Mean nearest-neighbour distance of CoCuAgSn (Pmmm) as a function of shear strain between [010] and [100]

The shear strain between [010] and [100] at which the mean nearest-neighbour distance of CoCuAgSn (Pmmm) reaches 2.64 Å, within 0.01 Å, is sought by calculations with SG4 in VASP 6.6.1. Runs are restricted to 0, +1.5, +3 and +4.5 %.

At +4.5 %, a value of 2.58 Å is obtained in the first run. The first run was made at one end of the available settings, and its value was too low. Only settings on one side remain, so +3 % was run next. It gave 2.60 Å. From a straight line through the two most recent results, the target is expected near 0.0 %. At 0 %, the closest available setting, 2.64 Å is obtained. The result is close enough to 2.64 Å, so the search is ended. In total, three runs were made.